### Locating a desired shear modulus among crystals that contain titanium

Among 8 crystals that contain titanium, one with a shear modulus of 179.2 GPa, within 3.0 GPa, was searched for by calculating candidates one by one with rVV10 in the unnamed code.

The mean nearest-neighbour distance of each candidate, known from earlier calculations, is listed in the following table.

```
candidate           mean nearest-neighbour distance (Å)
TiN (rock salt)                                  2.1357
Ba2TiSnO6 (P4/mmm)                               2.1920
ZrTiSe3S3 (Pm)                                   2.4265
TiMo3S8 (P-6m2)                                  2.4392
ZrHfTi2S8 (P-1)                                  2.4824
ZrTiSe5S (Pm)                                    2.5000
ZrTiSe2S4 (Pm)                                   2.3900
TiMo3Te8 (P-6m2)                                 2.7771
```

Earlier results for crystals that contain titanium show that those with a larger mean nearest-neighbour distance mostly have a lower shear modulus, and this trend guided the choice of candidates.

We began with ZrHfTi2S8, whose shear modulus comes out as 26.2 GPa.

With the value below the target, we turned to TiN, whose mean nearest-neighbour distance is smaller at 2.1357 Å, giving 179.9 GPa.

No other candidates were needed, because this crystal meets the target of 179.2 GPa within the tolerance.